Which of 11 crystals that contain aluminium has a Young's modulus of 269 GPa, within 7 GPa? The Young's modulus is calculated with PET-OMat-S in UPET 0.3.1, one candidate at a time.

The formation energy of each candidate is known from earlier calculations and is listed below.

\begin{tabular}{lrr}
\hline
candidate & structure & formation energy (eV/atom) \\
\hline
Sc2Al3InN6 & C2/m & -1.04 \\
Al3GaIn4As8 & I-4m2 & -0.32 \\
Al3Ga2InAs2P4 & Cm & -0.44 \\
Al5GaN6 & P-6m2 & -1.16 \\
Y2Sc2AlInN6 & Cm & -1.30 \\
Al4Ni3Pt & Cmmm & -0.72 \\
Al6CoNi2 & P-31m & -0.27 \\
AlGa2TlP4 & Pm & -0.28 \\
TiNb3Al2Ru6 & P-3m1 & -0.56 \\
AlGa2P2N & P3m1 & -0.37 \\
ZrHfAl2Au2 & P-62m & -0.61 \\
\hline
\end{tabular}

For crystals that contain aluminium, earlier results link a higher formation energy to a lower Young's modulus in most cases. The choice of the next candidate follows this trend.

First comes ZrHfAl2Au2. Its Young's modulus is 151 GPa. Since the value lies below the target, Al5GaN6 is chosen next for its lower formation energy of -1.16 eV/atom. It yields 273 GPa. Its result meets the target of 269 GPa within the tolerance, and the search among the crystals ends.